To find which of 9 films that contain lithium reaches an ionisation energy of 4.58 eV within 0.10 eV, the ionisation energy is calculated for one candidate after another with PBEsol in GPAW 26.7.0. Structure relaxation was done separately, with PBE, before these calculations.

Previously calculated band gap for each candidate:

| candidate | crystal structure | film | band gap (eV) |
|---|---|---|---|
| LiYNCl(11-20) | R3m | 3.5 Å | 2.069 |
| LiAg3Cl4(100) | C2/m | 19.1 Å | 1.448 |
| Li4Cl3F(10-10) | – | 14 Å, F at the surface | 5.700 |
| LiCuO(110) | I4/mmm | 18.1 Å | 1.527 |
| LiMgP(10-10) | P-62m | 22.7 Å | 0.262 |
| Li4BrCl3(10-10) | – | 14 Å, Br at the surface | 4.721 |
| LiNO2(110) | Imm2 | 13.9 Å | 2.007 |
| Li2SnN2(10-11) | P-3m1 | 5.1 Å | 1.120 |
| LiNbS3(11-20) | R3c | 9.5 Å | 1.161 |

For films that contain lithium, previous results link a larger band gap to a higher ionisation energy in most cases, which informs the next choice. First calculated: Li4Cl3F(10-10), at 7.04 eV. Too high. The next choice is LiYNCl(11-20), whose band gap is smaller at 2.069 eV. It yields 3.70 eV. Too low. The next choice is Li4BrCl3(10-10), whose band gap is larger at 4.721 eV. It yields 6.83 eV. The search stops here with no match. For the band gap, the results so far and the search rule give a range of 2.069 eV to 4.721 eV, which contains no untried candidate. In total, three runs were made, and the closest was LiYNCl(11-20) with 3.70 eV.